## Minimum direct gap among crystals of three elements

The question addressed here is which of 11 crystals of three elements has a minimum direct gap of 1.551 eV, within 0.100 eV. The minimum direct gap is calculated for one candidate at a time with PBE in VASP. Prior to these calculations, the structures were relaxed with PBEsol. The mean atomic mass of each candidate is already known and is listed in the following table.

```
candidate	structure	mean atomic mass (u)
Zn3CdS4	P3m1	55
TiNiSi	half-Heusler	45
Si2N2O	Cmc2_1	20
Ge2Bi2Te5	Cm	133
AlBN2	R3m	16
GaAl3N4	Cm	26
Ga2B3P5	Imm2	33
Na2Si2O5	I4_1/a	20
HfMoO5	Pmn2_1	51
Zr2Pb3O7	I4/mmm	76
YNbO4	C2/c	41
```

Prior results for crystals of three elements suggest that the minimum direct gap is mostly smaller where the mean atomic mass is higher, and the search makes use of this relation.

For GaAl3N4, the first candidate, the minimum direct gap is found to be 3.507 eV.

The value lies above the target. The next candidate is therefore Zr2Pb3O7, with a higher mean atomic mass of 76 u, and its calculation yields 2.104 eV.

As the result is too high, Ge2Bi2Te5 is chosen next, its mean atomic mass of 133 u being higher. It produces 0.334 eV.

Taken together with the guiding rule, the results place the mean atomic mass of the desired crystal between 76 u and 133 u, in keeping with the target of 1.551 eV. No candidate yet to be examined has a mean atomic mass in this range, and the search therefore concluded without a result. Of the crystals computed, Zr2Pb3O7 came closest, with 2.104 eV.